A prescribed band gap for BaSrZr2O6 (P4/mmm) and the biaxial strain in the (001) plane required to reach it

The aim is to find the biaxial strain in the (001) plane that brings the band gap of BaSrZr2O6 (P4/mmm) to 5.600 eV, within 0.020 eV. This is done by a sequence of calculations with PBE0@PBE in GPAW. Relaxation of the crystal structures had been carried out with r2SCAN before the present calculations were made. The settings open to calculation are restricted to 0, +1.2, +2.4 and +3.6 %.

The search is begun at 0 %, where 5.807 eV is obtained. The first run was made at the outermost setting available, and the value it gave lies above the target. Only settings on one side therefore remain, and the next run is made at +2.4 %, which gives 5.632 eV. The change was in the right sense but insufficient. A run further on, at +3.6 %, follows and yields 5.549 eV. Although the results for the neighbouring settings +2.4 % and +3.6 % lie on either side of the target of 5.600 eV, both fall outside the tolerance. The best available result is therefore that for +2.4 %, namely 5.632 eV. If the result is assumed to vary linearly between +2.4 % and +3.6 %, the target corresponds to about +2.9 %.